Picking a crystal from crystals of three elements by its formation energy

Calculations with SevenNet-l3i5 in SevenNet, one candidate at a time, are used to find which of 13 crystals of three elements has a formation energy of -2.8403 eV/atom, allowing 0.1000 eV/atom. The following table gives the known mean atomic mass for every candidate.

```
candidate	structure	mean atomic mass (u)
Sc2GaN3	P3m1	33.6
ZrSiO4	Cmmm	30.6
LaAlO3	cubic perovskite	42.8
Ti4CN	I-4m2	36.2
Mg2Zn3O5	Imm2	32.5
ZnSn2O5	Cmcm	47.8
Ta2NbC3	P3	81.8
TiNbO4	P-4m2	34.1
Ge4SeS7	R3m	49.5
Zr4CN	Cmmm	65.2
TaCo2Ru	P4/mmm	100.0
Mn3SnC	Pm-3m	59.1
ZrHfC2	P4/nmm	73.4
```

In earlier calculations on crystals of three elements, a higher mean atomic mass has mostly been accompanied by a higher formation energy, which gives the search a sensible direction.

To start with, TiNbO4 is calculated and gives -2.6171 eV/atom.

Being too high, the result points towards a lower mean atomic mass, so ZrSiO4 is tried next. Its mean atomic mass is 30.6 u, and it yields -2.7782 eV/atom.

That falls inside the tolerance, so this is the crystal the search set out to find.